Which biaxial strain in its plane brings the mean nearest-neighbour distance of TaPtSeS3 (single layer) to 2.426 Å, within 0.001 Å? PBEsol calculations in CP2K 2026.2 give the answer. Calculations can be done at -2, -1, 0, +1 and +2 % and at no other settings.

Starting at 0 % gives 2.423 Å. Because stretching a crystal usually moves its atoms apart, a value that is too low points to +2 % as the next setting. It gives 2.429 Å. Drawing a straight line through the last two results puts the target near +1.0 %. The closest available setting is +1 %, which gives 2.426 Å. With this result inside the tolerance, the search is complete.

The table lists every run from this page in the order it was made.

| strain (%) | mean nearest-neighbour distance (Å) |
|---|---|
| 0 | 2.423 |
| 2 | 2.429 |
| 1 | 2.426 |